Identification of a crystal with a specified electronic permittivity among crystals that contain silicon

This search concerns 12 crystals that contain silicon, of which one with an electronic permittivity within 0.20 of 3.15 is to be found. Each candidate is evaluated separately in the unnamed code with r2SCAN+D3(BJ)-ATM. Earlier calculations provide the band gap for every candidate, as shown below.

```
candidate     structure  band gap (eV)
SiGeSn2O8         I-4m2          2.585
ZnSiO3              R3c          4.638
MgZn2Si3N6         P31m          1.558
MgCdSi2P4           I-4          1.701
Mg3ZnSiSnO8         R3m          3.054
Zr2SiGeO8         I-4m2          5.265
La2Si2O7         P2_1/m          5.519
MgSiP2            I-42d          1.579
Mg2Zn2SiSnO8       Imm2          2.661
Hf2SiSnO8         I-4m2          4.227
SiO2             rutile          6.596
Mg2SiGeP4           I-4          1.696
```

For crystals that contain silicon, earlier results indicate that the electronic permittivity is mostly lower where the band gap is larger. The candidates are chosen on this basis.

1. The search begins with Mg2Zn2SiSnO8, giving 3.62.
2. To bring the value down, the search moved to a larger band gap: Mg3ZnSiSnO8, with 3.054 eV, gave 3.39.
3. As the last result is too high, Hf2SiSnO8, with a larger band gap (4.227 eV), was calculated next and gave 4.00.
4. The value obtained for Hf2SiSnO8 runs counter to the rule of thumb, indicating that the band gap is not all that matters. The search is therefore continued. Since the value was above the target, Zr2SiGeO8 was tried next, with a larger band gap of 5.265 eV. The result was 4.01.
5. The result for Zr2SiGeO8 moved away from the target, contrary to the rule of thumb, so the band gap is evidently not the only factor. The search continues. Since the value was above the target, La2Si2O7 was tried next, with a larger band gap of 5.519 eV. The result was 3.15.

This crystal reproduces 3.15 within the tolerance and is therefore the one that was looked for.